This search goes through 13 crystals that contain tellurium, calculating the mean nearest-neighbour distance of each in turn with vdW-DF-C09 in SIESTA, until one reaches 2.54 Å within 0.02 Å. Already known for every candidate is its mean atomic mass, given here.

| candidate | mean atomic mass (u) |
|---|---|
| MoSnTe4 (P3m1) | 120.84 |
| Hf2TeSe2S (Cm) | 112.43 |
| GaIn2Te4 (P3m1) | 115.68 |
| SnPb4TeSe4 (R3m) | 139.10 |
| GaSb3Te2Se3S (Cm) | 95.92 |
| Nb2TeS3 (P3m1) | 68.27 |
| Li2ZnGeTe2Se2 (P1) | 70.63 |
| ScSbTe2Se (R3m) | 100.18 |
| BiSbTe4 (C2/m) | 140.19 |
| GaSb3Te2SeS3 (Cm) | 86.54 |
| Bi2Sb2Te3Se3 (Cm) | 128.12 |
| GeSnTe4 (P-3m1) | 116.96 |
| WMoTe2S2 (Cm) | 99.85 |

The choice is guided by earlier results for crystals that contain tellurium: where the mean atomic mass is higher, the mean nearest-neighbour distance is mostly larger too.

1. A first calculation, for SnPb4TeSe4, returns 3.08 Å.
2. Since the result exceeds the target, GaSb3Te2SeS3 follows, with a lower mean atomic mass of 86.54 u, and yields 2.71 Å.
3. Above target, so the search moves to a lower mean atomic mass: Nb2TeS3 at 68.27 u gives 2.53 Å.

After three runs, Nb2TeS3 gives 2.53 Å, which meets the target of 2.54 Å.